The aim is to find which of 14 crystals of three elements has a band gap of 1.451 eV, to within 0.200 eV. The band gap is calculated with revPBE+D3(BJ) in CP2K 2026.2, one candidate at a time. For each candidate, the formation energy is already known from previous calculations and is tabulated below.

```
candidate                   formation energy (eV/atom)
Al3As2P (P3m1)                                   -0.44
BaSbBr (Fmmm)                                    -1.35
Na3BrCl2 (P-6m2)                                 -1.93
RbNaO (P4/nmm)                                   -0.84
Mg3CdF8 (C2/m)                                   -3.06
GaInP2 (Cm)                                      -0.29
K3BrCl2 (P-6m2)                                  -2.10
Al2SbP (R3m)                                     -0.22
TlPbBr3 (cubic perovskite)                       -1.08
InPbS2 (P4/mmm)                                  -0.59
MgSiO3 (C2/m)                                    -2.73
AgTe2Se (I4/mmm)                                 -0.02
Ga4InAs5 (I-4m2)                                 -0.24
AgBiSe2 (P4/mmm)                                 -0.17
```

The choice is guided by earlier results for crystals of three elements: within that group, those with a higher formation energy mostly show a smaller band gap.

For Na3BrCl2, the first candidate, the band gap comes out at 4.129 eV. The result is above the target, which points to a crystal with a higher formation energy. InPbS2, whose formation energy is -0.59 eV/atom, gives 0.000 eV. A straight line through the last two results puts the target at a formation energy of about -1.06 eV/atom. Of the candidates left, TlPbBr3 comes closest (-1.08 eV/atom), and it gives 1.434 eV. The crystal sought has therefore been found, after three runs.